The objective is a lattice parameter a of 4.190 Å for GaInP2 (R3m), to within 0.020 Å, by adjusting the share of P replaced by Sb. Each run is a PBE calculation in the unnamed plane-wave code. Calculations are available only at the following settings: 0, 25, 50, 75 and 100 %.

At 75 %, the initial run gives 4.432 Å. The value is too high, and one run alone does not indicate the direction of change. A second run at 50 % gives 4.310 Å.

From a straight line through the previous two points, the target should be reached at roughly 25 %. The next run, at 25 %, gives 4.188 Å. The result agrees with the target of 4.190 Å within the tolerance, so no further runs are needed.